Setting the basal-plane product of resistivity and mean free path of LaC2 (I4/mmm) by pressure

The basal-plane product of resistivity and mean free path of LaC2 (I4/mmm) depends on the pressure. Target: 13.4 ×10⁻¹⁶ Ω m², tolerance 0.1 ×10⁻¹⁶ Ω m². Each run is a PBEsol calculation in SIESTA 5.4.2. We can run at 0, 4, 8 and 12 GPa and at no other setting.

The first run is at 0 GPa. It gives 13.8 ×10⁻¹⁶ Ω m². Too high on the first run, which used an end setting. The remaining settings all lie on one side. Next: 8 GPa. Result: 13.1 ×10⁻¹⁶ Ω m². A linear estimate puts the target near 4.6 GPa. The run at 4 GPa, the nearest available, gives 13.4 ×10⁻¹⁶ Ω m². This falls within the tolerance, and the search is done.